Finding the right biaxial strain in the (0001) plane for a target minimum direct gap in MgZnSeS (P3m1)

For MgZnSeS (P3m1), I searched for the biaxial strain in the (0001) plane that sets its minimum direct gap to 2.476 eV, within 0.006 eV, using HSE06@PBE in GPAW. I used crystal structures that had already been relaxed with PBE. Only the following settings could be computed: 0, +1, +2 and +3 %.

I began with 0 %, which gives 2.598 eV. At the edge of the available range, the first setting gives a value above the target. The search is thus restricted to one side. Setting +2 % is tried next and yields 2.541 eV. Right direction, not far enough. The next run, at +3 %, gives 2.475 eV. This falls within the tolerance, and I stopped there. Interpolated between the runs, the point of exactly 2.476 eV comes at about +2.98 %.